At what strain along [100] under uniaxial stress is the minimum direct gap of KLaTi2O6 (Amm2) equal to 2.215 eV, within 0.030 eV? We answer with PBEsol runs in GPAW. The search is restricted to -2, -1, 0, +1 and +2 %, since no other settings can be run.

The first run, at 0 %, gives 2.072 eV. The value is below the target, but one point gives no direction. A second run at −2 % gives 2.289 eV. Drawing a straight line through the last two points puts the target near −1.3 %. We run the nearest setting, −1 %, and get 2.123 eV. The target 2.215 eV falls between the results for the adjacent settings −2 % and −1 %, and neither lies within the tolerance. The closest result is 2.289 eV, for −2 %. A linear estimate gives about −1.6 %.